The aim is to find the pressure at which BAs (zinc blende) has an elastic constant C12 of 100.3 GPa, to within 3.0 GPa. Calculations use PBEsol in Quantum ESPRESSO. The choice of setting is limited to 0, 4, 8, 12 and 16 GPa.

A first calculation at 0 GPa yields 71.7 GPa.

The starting setting was at the edge of the range, and its value is too low. So the search can only move one way. Next is 8 GPa, with a result of 100.4 GPa. The target is met within the tolerance, and the search is complete.